The biaxial strain in the (0001) plane required for the maximum zone-centre phonon frequency without LO shift of GaInAsP (R3m) to reach 321 cm⁻¹, within a tolerance of 1 cm⁻¹, is located by a series of GFN1-xTB runs in tblite. The search was confined to the discrete settings -2.4, -1.2, 0, +1.2 and +2.4 %.

At 0 %, a value of 318 cm⁻¹ is obtained.
Since the value is too low and its dependence on the setting is not yet known, a run at −1.2 % is added, giving 321 cm⁻¹.
With this value, the target of 321 cm⁻¹ is reached within the tolerance after two runs, and the search was stopped.